**Screening films with (11-20) faces for a target ionisation energy**

Among 11 films with (11-20) faces, the aim is an ionisation energy of 4.8 eV within 0.1 eV. Candidates are calculated one after another with revPBE+D3(BJ) in CP2K 2026.2. The crystal structures were relaxed with PBEsol before these calculations. The table below lists the band gap of each candidate, taken from earlier calculations.

| candidate | crystal structure | film | band gap (eV) |
|---|---|---|---|
| Li2SnN2(11-20) | P-3m1 | 9.8 Å | 0.8 |
| AlCuTe2(11-20) | P3m1 | 8.5 Å | 0.9 |
| Al5SbAs4(11-20) | R3m | 8.2 Å | 1.0 |
| MgZnCd2S4(11-20) | P3m1 | 8.0 Å | 2.4 |
| CdTe(11-20) | wurtzite | 4.6 Å | 2.6 |
| MgO(11-20) | wurtzite | 8.3 Å | 3.0 |
| ZnSiN2(11-20) | P3m1 | 7.6 Å | 1.2 |
| GaAlAs2(11-20) | R3m | 8.0 Å | 1.1 |
| LaLuCO(11-20) | R3m | 3.6 Å | 0.4 |
| GaIn3AsN3(11-20) | P3m1 | 3.6 Å | 1.5 |
| AlGa2In2P5(11-20) | R3m | 7.9 Å | 1.4 |

Since earlier results for films with (11-20) faces show a higher ionisation energy mostly where the band gap is larger, the candidates are chosen with this in mind.

For AlGa2In2P5(11-20), the first candidate, the result is 5.4 eV. The next candidate, AlCuTe2(11-20), has a smaller band gap (0.9 eV), as the last result was too high. It gives 5.1 eV. The last two results, joined by a straight line, point to a band gap of about 0.4 eV. Taking LaLuCO(11-20) (0.4 eV), the closest remaining, gives 2.1 eV. This is too low, so a crystal with a larger band gap comes next: Li2SnN2(11-20), whose band gap is 0.8 eV. It gives 4.2 eV. After four runs, the search ends without a match. The results and the guiding rule place the band gap of the wanted crystal between 0.8 eV and 0.9 eV, but no candidate not yet tried lies in that interval. Closest result: AlCuTe2(11-20), with 5.1 eV.